The target is a lattice parameter a of 6.29 Å, with a tolerance of 0.05 Å. There are 10 crystals of space group I-42m to choose from. We calculate them one at a time, with r2SCAN+D3(BJ) in GPAW 26.7.0.

The mean atomic mass does not need to be calculated. The table below gives it for every candidate.

| candidate | mean atomic mass (u) |
|---|---|
| AlCd2AuSe4 | 95.58 |
| Al4As3P | 45.46 |
| Al4SbAs3 | 56.81 |
| CdCu2SiTe4 | 97.25 |
| Si3GeS8 | 34.45 |
| LiAlCd2Se4 | 71.83 |
| AlCd2AgSe4 | 84.44 |
| ZnGa2S4 | 47.58 |
| CdAu2SiTe4 | 130.60 |
| ZnBe3O4 | 19.55 |

Here is a useful pattern from earlier results. Among crystals of space group I-42m, the lattice parameter a is mostly larger when the mean atomic mass is higher. This guides the search.

Let us begin with LiAlCd2Se4. Its lattice parameter a is 5.98 Å. The value lies below the target. The next candidate should have a higher mean atomic mass. AlCd2AuSe4 has 95.58 u, and it gives 5.99 Å. This result is too low. So we pick a crystal with a higher mean atomic mass. We choose CdCu2SiTe4, whose mean atomic mass is 97.25 u. It gives 6.10 Å. The result is below what we want. We turn to CdAu2SiTe4, which has a higher mean atomic mass of 130.60 u. Its calculation gives 6.28 Å. This crystal fits. The search is over.